# Biaxial strain in the (001) plane as a control on the density of AgIO4 (I-42m)

The study seeks the biaxial strain in the (001) plane at which AgIO4 (I-42m) has a density of 5.043 g/cm³, within 0.005 g/cm³. We run PBE+D3(BJ) in VASP to find it. Runs are available at 0, +0.8, +1.6 and +2.4 % and at no other setting.

Our first run uses 0 % and returns 5.139 g/cm³.

The value so far is too high. Since stretching a crystal usually lowers its density, the search moves to +1.6 %, which gives 5.076 g/cm³.

Drawing a straight line through the last two results places the target near +2.44 %. We take +2.4 %, the nearest setting we can use, and obtain 5.044 g/cm³.

With this the search reaches 5.043 g/cm³ within the tolerance and stops.

We collect all runs in the following table, in the order in which they are made.

```
strain (%)  density (g/cm³)
0                     5.139
1.6                   5.076
2.4                   5.044
```